Calculations with r2SCAN in the unnamed code were performed for one candidate at a time, in order to identify among 11 crystals that contain gallium one whose density of states at the Fermi level is 0.12 states/eV per atom, within 0.02 states/eV per atom. The crystal structures had previously been relaxed with PBEsol.

For all candidates, the mean atomic mass is known in advance, as listed below.

| candidate | structure | mean atomic mass (u) |
|---|---|---|
| Gd2GaAu2P | P-6m2 | 135 |
| Gd2GaAu2As | P-6m2 | 142 |
| CsEuGa4H4 | P2/m | 57 |
| CsSrGa4H4 | P2/m | 50 |
| Ga2Pd3PtGe2 | Pm | 100 |
| Ga9Pb | C2 | 83 |
| CsYGa4H4 | P2/m | 50 |
| Nd2GaAu2Bi | P-6m2 | 160 |
| Gd2GaAu2Bi | P-6m2 | 165 |
| Gd2GaAu2Sb | P-6m2 | 150 |
| EuAlGa2Pt | Imm2 | 103 |

Among crystals that contain gallium, a higher mean atomic mass has been found in earlier results to go mostly with a higher density of states at the Fermi level, and the choice of candidates was guided accordingly.

1. A value of 0.28 states/eV per atom was obtained for the first candidate, Ga9Pb.
2. A crystal with a lower mean atomic mass was needed after this high value, and CsEuGa4H4, at 57 u, was calculated, giving 0.36 states/eV per atom.
3. Against the rule of thumb, CsEuGa4H4 led away from the target. The mean atomic mass is thus not the sole factor, and further candidates were considered. As the value exceeded the target, CsSrGa4H4, whose mean atomic mass is lower at 50 u, was calculated next and gave 0.13 states/eV per atom.

With this, the sought crystal was found after three runs in total.